Which of 9 crystals of space group Amm2 that contain arsenic has a band gap of 0.72 eV, within 0.03 eV? The band gap is calculated with HSE03 in VASP, one candidate at a time. All structures were relaxed with PBEsol before these calculations.

The mean atomic mass of each candidate is already known and is listed below.

| candidate | mean atomic mass (u) |
|---|---|
| Al3BAs4 | 48.9 |
| Al3InAs4 | 61.9 |
| Al3GaAsP3 | 39.8 |
| AlGa3AsP3 | 50.5 |
| GaAl3As4 | 56.3 |
| AlGaIn2SbAs3 | 84.1 |
| Al4AsP3 | 34.5 |
| Ga4AsP3 | 55.8 |
| Al2Ga2AsP3 | 45.2 |

The choice of candidates follows a trend seen in earlier results for crystals of space group Amm2 that contain arsenic, where a higher mean atomic mass mostly goes with a smaller band gap.

Candidate 1 is GaAl3As4, and the result is 1.77 eV. Since the value exceeds the target, a crystal with a higher mean atomic mass is chosen next. This is AlGaIn2SbAs3, at 84.1 u, which gives 0.73 eV. The search ends here, since this crystal meets the target within the tolerance.